For NbN (rock salt), we search for the isotropic strain that yields a shortest interatomic distance of 2.22 Å within 0.01 Å, running PBE calculations in the unnamed code. Runs are available at -3.01, -2.43, -1.9 and 0 % and at no other settings.

Starting at -1.9 %, we find 2.17 Å. The search now has a value that is too low. Because stretching the lattice lengthens the bonds, it turns to 0 %, and this run produces 2.21 Å. With this result inside the tolerance, the search concludes.